## Searching crystals of three elements for a target maximum zone-centre phonon frequency without LO shift

Which of the 14 crystals of three elements reaches a maximum zone-centre phonon frequency without LO shift of 340 cm⁻¹, within 10 cm⁻¹, follows from calculations with r2SCAN+D3(BJ)-ATM in the unnamed plane-wave code, run for one candidate at a time. Earlier calculations give the mean nearest-neighbour distance of each candidate, as the following table lists.

```
candidate         structure  mean nearest-neighbour distance (Å)
Ca4Bi2O              I4/mmm                               2.6951
GeSeS                  P3m1                               2.4681
LiAuO                I4/mmm                               1.9878
KTaO3      cubic perovskite                               2.1568
VCu3S4                P-43m                               2.2325
Ga5InP6                  Cm                               2.3619
HfTiO4                I-4m2                               1.9788
CdGeO3                  R-3                               1.9451
ZrHf2S6                C2/m                               2.5436
Zn2SeS                 P3m1                               2.3644
MgSiAs2               I-42d                               2.4147
YNbO4                 P-4m2                               2.0914
AsPO4                  Cmcm                               1.6227
ZnCdO2                P-4m2                               2.0298
```

Among crystals of three elements, a larger mean nearest-neighbour distance mostly goes with a lower maximum zone-centre phonon frequency without LO shift, according to earlier results. The search uses this to choose candidates.

The search starts with Ga5InP6, whose maximum zone-centre phonon frequency without LO shift comes out at 391 cm⁻¹.

Too high. A candidate with a larger mean nearest-neighbour distance follows, namely MgSiAs2 at 2.4147 Å, and yields 398 cm⁻¹.

Against the rule of thumb, MgSiAs2 lands further from the target. The mean nearest-neighbour distance is not all that counts. Since the value lies above the target, the search picks GeSeS, whose mean nearest-neighbour distance of 2.4681 Å is larger. It gives 364 cm⁻¹.

That is too high, so the next candidate has a larger mean nearest-neighbour distance: ZrHf2S6, with a mean nearest-neighbour distance of 2.5436 Å. It gives 338 cm⁻¹.

This crystal is the one the search looks for, so the search stops here.